The search covers 8 crystals of four elements. Target: an effective hole mass of 0.247 mₑ, within 0.020 mₑ. Each candidate is calculated in turn, with optB88-vdW in SIESTA. Before these calculations, each structure was relaxed with PBEsol.

Earlier calculations supply the band gap for each candidate. The table below gives them.

```
candidate,structure,band gap (eV)
LiInH2F2,R3m,2.15
ZrSn2PbO6,Fm-3m,1.86
CaTi3Pb2O9,P4mm,1.89
Sc2Al2InN5,I4/mmm,0.81
Al3Ga3As4P2,P3m1,1.10
AlGa3In2N6,P31m,1.40
Mg2AlIn3O8,R-3m,2.21
ZrHf2Pb3O9,P4mm,2.24
```

The choice is guided by earlier results for crystals of four elements. There, a larger band gap usually means a larger effective hole mass.

Candidate one is LiInH2F2. Result: 0.861 mₑ.

That is too high. The next candidate has a smaller band gap: Al3Ga3As4P2, at 1.10 eV. It gives 0.199 mₑ.

The result falls short of the target. So the search moves to a larger band gap, picking AlGa3In2N6 (1.40 eV). The result is 0.398 mₑ.

The target of 0.247 mₑ was not reached. The results point to a band gap between 1.10 eV and 1.40 eV for the wanted crystal. This follows from the rule that guided the search. No untried candidate has a band gap in that window. The best result was 0.199 mₑ, for Al3Ga3As4P2.